### Screening crystals that contain fluorine for a target mean nearest-neighbour distance

The question here is which of 14 crystals that contain fluorine has a mean nearest-neighbour distance of 2.86 Å, within 0.03 Å. The mean nearest-neighbour distance is calculated for one candidate at a time with LAK in VASP 6.6.1.

Already known for every candidate, the mean atomic mass is given in the following table.

```
candidate	structure	mean atomic mass (u)
CsGeF3	R3c	53
K2CrF6	Fm-3m	27
KBaGeO3F	P-6m2	45
PbF2	fluorite	82
CsMgF3	cubic perovskite	43
PbIF	P4/nmm	118
BaBIF4	F-43m	50
CsSrF3	R-3c	56
BaF2	fluorite	58
Li2ClF	P4/mmm	17
BaZnNF	P4/nmm	59
BaZnPF	P4/nmm	63
PbBIF4	F-43m	60
RbKCrF6	F-43m	32
```

Since, among crystals that contain fluorine, the mean nearest-neighbour distance has mostly been larger where the mean atomic mass is higher, the workflow takes this into account when choosing the next candidate.

Starting the search, CsSrF3 is calculated first and gives 2.53 Å. This is too low, so the next candidate should have a higher mean atomic mass. The choice is BaZnPF, whose mean atomic mass is 63 u, and it gives 2.58 Å. Since the result lies below the target, a crystal with a higher mean atomic mass is taken next: PbF2, at 82 u, which gives 2.59 Å. The result falls short of the target, so the search moves to PbIF, whose mean atomic mass of 118 u is higher. It gives 2.86 Å. This crystal satisfies the target within the tolerance, which ends the search after four runs.